Search for a target mean nearest-neighbour distance among crystals that contain lithium

This section searches 14 crystals that contain lithium for a crystal with a mean nearest-neighbour distance of 1.766 Å, allowing a deviation of 0.060 Å. Calculations with r2SCAN in the unnamed plane-wave code are carried out for one candidate after another. The following table gives the known mean atomic mass of every candidate.

| candidate | mean atomic mass (u) |
|---|---|
| LiLaGa5In (P4/mmm) | 76.2 |
| LiIn2Ag (P4/mmm) | 86.1 |
| SrCa5Li3Pt3 (Cm) | 74.5 |
| NaLi2C3 (Imm2) | 12.2 |
| LiAuSe (P6_3/mmc) | 94.3 |
| Li9Bi2Sb (Immm) | 50.2 |
| Li2AuCl3 (P-3m1) | 52.9 |
| LiAgB2S4 (I-4) | 33.1 |
| K3Li3Bi2 (P-6m2) | 69.5 |
| Li3PSe2S2 (Fmm2) | 34.2 |
| NaLi3PbO4 (P-1) | 35.0 |
| LiNbSbHO6 (R3) | 31.9 |
| CaLi2 (P6_3/mmc) | 18.0 |
| Li3InCo2O6 (C2/m) | 29.1 |

Earlier results for crystals that contain lithium show that those with a higher mean atomic mass mostly have a larger mean nearest-neighbour distance. This guides the choice of candidates.

Starting with Li9Bi2Sb, the search obtains a mean nearest-neighbour distance of 2.857 Å. This is too high, so the next candidate should have a lower mean atomic mass: NaLi2C3, with 12.2 u. It gives 1.785 Å. This crystal meets the target of 1.766 Å within the tolerance, and the search ends after two runs.